The goal is to find the share of Se replaced by S that gives CdHgTeSe (R3m) a lattice parameter c of 21.442 Å, within 0.020 Å. Calculations with PBEsol in the unnamed plane-wave code are used for this. Results can be computed for 0, 33.3, 66.7 and 100 %, but not for any other setting.

At 66.7 %, the first run gives 21.567 Å. The first result is too high. It is not yet clear which way to go. To find out, a run at 0 % follows. It gives 21.827 Å. I drew a straight line through the last two results. It meets the target at about 99 %. The nearest setting is 100 %, which gives 21.453 Å. This value is close enough to 21.442 Å. No further runs are needed.